**The elastic constant C12 of crystals that contain copper: a targeted search**

The aim is to find, among 12 crystals that contain copper, a crystal whose elastic constant C12 is 35 GPa to within 3 GPa. Candidates were calculated one after another using PET-OMat-S in UPET. The table below gives, for each candidate, the formation energy obtained in earlier calculations.

| candidate | structure | formation energy (eV/atom) |
|---|---|---|
| CaCu2S2 | I4/mmm | -0.85 |
| ZrInCuBi | P4/nmm | -0.11 |
| CaCu4Sb12 | Im-3 | -0.02 |
| InNiCuAg | F-43m | 0.07 |
| AlCu2Ag | Heusler | -0.07 |
| Cu3SbTe4 | I-42m | -0.07 |
| TiCu2Ag | I-4m2 | 0.05 |
| Co2Cu2Ag | R3m | 0.25 |
| ZrCuPb | P6_3/mmc | -0.07 |
| Al2CuAg2 | R3m | -0.03 |
| CuAuSn2 | P-31m | -0.12 |
| Ti2Cu2Ag | R3m | 0.10 |

For crystals that contain copper, earlier results indicate that the elastic constant C12 is mostly higher where the formation energy is higher. The choice of candidates follows this tendency.

1. Starting with CuAuSn2, the result is 46 GPa.
2. The next candidate is CaCu2S2, selected for its lower formation energy of -0.85 eV/atom, since the previous value was too high. Its result is 37 GPa.

The result falls within the tolerance, so this crystal is the one that was looked for, and the search ends after two runs.